Here we look for a crystal with a surface energy of 2.181 J/m², within 0.070 J/m², among 10 films with (0001) faces. One candidate at a time is calculated with rigid-ion Morse using LAMMPS 22 Jul 2025.

Before we start, let's look at the mean nearest-neighbour distance of each candidate, as found in earlier calculations.

```
candidate      crystal structure    film  mean nearest-neighbour distance (Å)
CaSnO3(0001)                 R-3  10.2 Å                               2.0840
Li2MnO2(0001)              P-3m1   5.2 Å                               2.0245
TiCoO3(0001)                 R-3  14.0 Å                               1.9306
Sc2O3(0001)                 R-3c   9.6 Å                               2.0048
TiNiO3(0001)                 R-3   9.2 Å                               1.8448
Al2O3(0001)                 R-3c  10.8 Å                               1.7618
ZnSnO3(0001)                 R-3   9.4 Å                               1.9894
MgO(0001)               P6_3/mmc  12.7 Å                               2.0246
MgGeO3(0001)                 R-3  18.6 Å                               1.8809
MgTiO3(0001)                 R-3   9.4 Å                               1.8451
```

For films with (0001) faces, earlier results show a common pattern: when the mean nearest-neighbour distance is larger, the surface energy is mostly lower. Let's use that to pick candidates.

As a first try, MgO(0001) gives 0.879 J/m².

That falls short, so the next candidate is MgTiO3(0001), with a smaller mean nearest-neighbour distance of 1.8451 Å. Its result is 2.226 J/m².

This is the crystal we were looking for, so the search is finished.